Finding the share of Ni replaced by Pd that gives Ni3Sn4 (C2/m) a chosen mean nearest-neighbour distance

At what share of Ni replaced by Pd does the mean nearest-neighbour distance of Ni3Sn4 (C2/m) reach 2.5737 Å, to within 0.0060 Å? We answer this with calculations using PBEsol in the unnamed code. Calculations are possible at 0, 33.3, 66.7, 83.3 and 100 %, but not at any setting in between.

The first run, at 83.3 %, gives 2.6754 Å.

The value is too high. A second run, at 66.7 %, is needed to see which direction helps, and it gives 2.6730 Å.

Not far enough yet, so the next run goes further, to 0 %. The result is 2.5695 Å.

As this falls within the tolerance, we stop the search, having made three runs in total.

By interpolation between the runs, the setting for exactly 2.5737 Å is about 2.7 %.